# Screening of crystals of space group I4/mmm for a chosen mean nearest-neighbour distance

The question is which of 15 crystals of space group I4/mmm has a mean nearest-neighbour distance of 2.2781 Å, within 0.0400 Å. The mean nearest-neighbour distance is calculated with r2SCAN in the unnamed plane-wave code, one candidate at a time.

The table lists the known mean atomic mass of each candidate.

```json
[
  {"candidate": "Cs2Pb2I5Br", "mean atomic mass (u)": 139.46},
  {"candidate": "InCuAg2", "mean atomic mass (u)": 98.53},
  {"candidate": "Co2Ni3Si10", "mean atomic mass (u)": 38.32},
  {"candidate": "Y2Al5In", "mean atomic mass (u)": 53.44},
  {"candidate": "Ta8Pt", "mean atomic mass (u)": 182.52},
  {"candidate": "NiCu2", "mean atomic mass (u)": 61.93},
  {"candidate": "NbAl2", "mean atomic mass (u)": 48.96},
  {"candidate": "Lu2NiO4", "mean atomic mass (u)": 67.52},
  {"candidate": "TaNi3", "mean atomic mass (u)": 89.26},
  {"candidate": "LiCu2P2", "mean atomic mass (u)": 39.20},
  {"candidate": "YAu2", "mean atomic mass (u)": 160.95},
  {"candidate": "Cu2AgAu", "mean atomic mass (u)": 107.98},
  {"candidate": "Be12Pt", "mean atomic mass (u)": 23.33},
  {"candidate": "Zr3In", "mean atomic mass (u)": 97.12},
  {"candidate": "AlCd2Cu5", "mean atomic mass (u)": 71.19}
]
```

Earlier results for crystals of space group I4/mmm show a trend. Those with a higher mean atomic mass mostly have a larger mean nearest-neighbour distance. This guides the choice of candidates.

Y2Al5In is calculated first. It gives 3.0418 Å.

Too high. The next pick is Be12Pt, whose mean atomic mass is lower, at 23.33 u. It gives 2.1549 Å.

A linear estimate from the last two results gives a mean atomic mass of about 27.51 u. The closest remaining candidate is Co2Ni3Si10, with 38.32 u. Its result is 2.2906 Å.

This is the crystal looked for. The search concludes.